The question here is which of 8 crystals of space group P2/m has a band gap of 0.86 eV, within 0.10 eV. I calculated the band gap for one candidate at a time with PBE+D3 in CP2K. Earlier calculations provide the following values of the volume per atom for the candidates.

```
candidate   volume per atom (Å³)
Si2GeSnO8                   9.48
AlGaCu2O4                  10.71
LiAg2                      15.68
BaSrSb4O12                 16.17
BiSbTe3                    34.10
BaSrAs4O12                 13.71
BaSrBi4O12                 17.64
GeSn3S8                    22.47
```

In earlier results for crystals of space group P2/m, those with a larger volume per atom mostly had a smaller band gap. I relied on this when choosing the next candidate.

I began with BaSrAs4O12, which gave 2.86 eV. As the result was above the target, the next candidate needed a larger volume per atom. BiSbTe3, with 34.10 Å³, gave 0.00 eV. As the result was below the target, the next candidate needed a smaller volume per atom. BaSrBi4O12, with 17.64 Å³, gave 1.13 eV. A straight line through the last two results put the target at a volume per atom of about 21.57 Å³. Of the remaining candidates, GeSn3S8 came nearest (22.47 Å³) and gave 0.84 eV. That places the crystal within the tolerance, and the search among the candidates ended there.